This entry records the search for the strain along [001] under uniaxial stress at which the mean nearest-neighbour distance of Ni3RuGe4 (Pm) reaches 2.370 Å, within 0.001 Å. Each run is a PBEsol calculation performed in VASP 6.6.1. Calculations are available only at the following settings: 0, +1.2, +2.4 and +3.6 %.

The first run, at 0 %, gives 2.361 Å. So far the result is too low. It is known that stretching a crystal usually moves its atoms apart. The search therefore moves to +2.4 %, which yields 2.367 Å. A linear estimate based on the last two results places the target near +3.6 %. The closest setting that can be used is +3.6 %, and it yields 2.370 Å. This value meets the target of 2.370 Å within the tolerance, which concludes the search.